### Tuning the bulk modulus of Au (fcc) by share of Au replaced by Ag

We seek the share of Au replaced by Ag that brings the bulk modulus of Au (fcc) to 160.9 GPa. The tolerance is 2.0 GPa. Calculations use PET-OMAD-S in UPET. Calculations are available only at 0, 25, 50, 75 and 100 %.

At 100 %, the result is 112.5 GPa.

The search began at an end of the available settings. That result falls short of the target. The next candidate is 75 %, on the only side left. It yields 122.8 GPa.

This moves toward the target but falls short. At 50 %, further on, the result is 134.6 GPa.

Still short of the target. A run further on, at 0 %, yields 160.8 GPa.

With 160.8 GPa at 0 %, the target of 160.9 GPa is met after four runs.